At which strain along [001] under uniaxial stress does the volume per atom of GeSe (Pnma) reach 23.69 Å³, within 0.01 Å³? This was determined by rev-vdW-DF2 calculations in VASP. The available settings are limited to -1.5, -0.75, 0, +0.75 and +1.5 %.

At 0 %, the initial calculation yields 23.59 Å³.

The result up to this point is too low. Given that stretching a crystal usually gives it more volume, the setting +1.5 % is taken next, and it gives 23.69 Å³. This value meets the target within the tolerance, and the search is therefore complete.